Which of 10 crystals of the Cu3Au type has a Fermi velocity of 6.5 ×10⁵ m/s, within 0.4 ×10⁵ m/s? To find out, the Fermi velocity was calculated for one candidate after another with rev-vdW-DF2 in VASP.

The following table shows the mean nearest-neighbour distance of each candidate, which was obtained in earlier calculations.

| candidate | mean nearest-neighbour distance (Å) |
|---|---|
| LuGa3 | 2.957 |
| FeCo3 | 2.483 |
| MnCo3 | 2.445 |
| Au3Pt | 2.883 |
| TiZn3 | 2.755 |
| LiAl3 | 2.844 |
| NiPd3 | 2.704 |
| MnPt3 | 2.760 |
| MgGa3 | 2.965 |
| NiPt3 | 2.727 |

For crystals of the Cu3Au type, earlier results suggest that a larger mean nearest-neighbour distance usually goes with a higher Fermi velocity. This trend helped to decide which candidate to try next.

First, TiZn3 was calculated, and the result is 3.5 ×10⁵ m/s. The result falls short of the target, so Au3Pt was chosen for its larger mean nearest-neighbour distance (2.883 Å). It gives 6.3 ×10⁵ m/s. As this falls within the tolerance, this crystal is the one sought, and no further crystals were examined.